This entry records a search for the biaxial strain in the (0001) plane at which BAs (wurtzite) attains a minimum direct gap of 1.83 eV to within 0.05 eV, using PBEsol in VASP. For this question the available runs cover -2.4, -1.2, 0, +1.2 and +2.4 % only.

The opening run is made at −2.4 % and comes out at 2.52 eV. Too high at the extreme setting, so the next run moves inward. At 0 % the result is 2.13 eV. A straight line through the last two runs reaches the target at about +1.8 %. The nearest available setting is +2.4 %, which gives 1.56 eV. By a linear estimate from the last two runs, the target should lie near +1.3 %. Using the closest available setting, +1.2 %, gives 1.84 eV. This result lies within the tolerance, and the search ends.